Selection by Debye temperature within a set of crystals that contain strontium

This search covers 12 crystals that contain strontium. The target is a Debye temperature of 130 K, within 10 K. PET-MAD-S 1.6 calculations in UPET are run for one candidate at a time.

The candidates and their volumes per atom, known from earlier calculations, are shown in the table below.

```
candidate                  volume per atom (Å³)
SrAl2Ga2 (P-3m1)                           24.0
SrAu2SiS4 (I222)                           23.7
KSr2AsCl2 (P-6m2)                          31.7
Sr2HgPt (R3m)                              36.4
Sr2Ag2PbAs (P-6m2)                         27.6
KSr2AsBr2 (P-6m2)                          34.0
BaSrTi2O6 (Fm-3m)                          12.4
SrHfO3 (cubic perovskite)                  13.9
SrTaNO2 (Pmc2_1)                           13.3
Ba3SrSi8 (R32)                             24.8
BaSrZn2N2F2 (P2_1/m)                       15.2
Ba2SrS3 (Immm)                             31.3
```

The choice of candidates follows a trend seen in earlier results for crystals that contain strontium. In these, a larger volume per atom usually comes with a lower Debye temperature.

The calculation for Ba3SrSi8 comes first. It yields 316 K. The result exceeds the target. So we choose KSr2AsBr2, whose volume per atom is larger at 34.0 Å³. Its result is 203 K. This is too high. A crystal with a larger volume per atom is next: Sr2HgPt, with 36.4 Å³. It gives 134 K. This matches the target of 130 K within the tolerance. It is the crystal that was sought.